## Finding a crystal with a chosen formation energy among crystals that contain vanadium

The task is to find, among 13 crystals that contain vanadium, a crystal with a formation energy of −0.40 eV/atom give or take 0.05 eV/atom. We work through the candidates one by one, using r2SCAN+SOC in the unnamed code. Earlier calculations give us a starting point: the volume per atom of each candidate, shown in the table below.

| candidate | structure | volume per atom (Å³) |
|---|---|---|
| V3Al2WC2 | P3m1 | 12.2 |
| TaVN2 | Pmm2 | 9.7 |
| VMo7 | P4/mmm | 15.3 |
| Ti3VAl2N2 | P3m1 | 12.7 |
| Ta2V2CN | P3m1 | 12.2 |
| VRu | CsCl type | 13.3 |
| Nb2V2CN3 | P3m1 | 9.9 |
| Ti3VC4 | I4/mmm | 9.8 |
| TaV2 | cubic Laves | 14.9 |
| ZrV2C | Cmcm | 12.8 |
| V6Mo | R-3 | 13.6 |
| VMoGe4 | Cmme | 14.8 |
| VMoC2 | R3m | 12.0 |

When choosing among crystals that contain vanadium, it helps that a larger volume per atom has mostly gone with a higher formation energy in earlier results for such crystals. We let this guide the search.

1. Our first calculation is for VMo7, with a result of −0.06 eV/atom.
2. We are too high, which points to a crystal with a smaller volume per atom. With 13.6 Å³, V6Mo fits, and it gives −0.04 eV/atom.
3. With V6Mo we ended up further from the target, contrary to the rule of thumb. Clearly volume per atom does not decide everything, and we continue. We are too high, which points to a crystal with a smaller volume per atom. With 12.2 Å³, Ta2V2CN fits, and it gives −0.79 eV/atom.
4. A straight line through the last two results puts the target at a volume per atom of about 12.9 Å³. Of the candidates left, ZrV2C comes nearest (12.8 Å³), and it gives −0.39 eV/atom.

This is the crystal that meets the target, found after four runs.